This memo reports a search among 14 crystals of space group Cm for one with a minimum optical phonon frequency of 42.47 cm⁻¹, to within 2.00 cm⁻¹. Candidates are calculated one after another with r2SCAN using VASP 6.6.1. For each candidate, the volume per atom is already known from earlier calculations:

| candidate | volume per atom (Å³) |
|---|---|
| Al3SbAsP | 24.1 |
| Al2InBiP2 | 25.4 |
| Ga3SbAsP | 23.7 |
| In3SbAsP | 29.6 |
| Cu2HgSiTe3S | 25.7 |
| Al4As3P | 22.2 |
| B3SbAsP | 14.3 |
| Al2InSbP2 | 24.8 |
| Al4Sb2AsP | 25.4 |
| AlGaIn2AsP3 | 23.5 |
| Ga4As3P | 22.1 |
| Al2InAsP2 | 22.8 |
| Ag2HgSiTe3S | 29.4 |
| In4As3P | 27.8 |

As earlier results for crystals of space group Cm show, a larger volume per atom usually means a lower minimum optical phonon frequency. Candidates are chosen with this in mind. Ga3SbAsP was calculated first and gives 67.32 cm⁻¹. Too high. Moving to a larger volume per atom, the next candidate is In4As3P (27.8 Å³), which gives 43.78 cm⁻¹. Since this crystal fits, the search stops after two runs.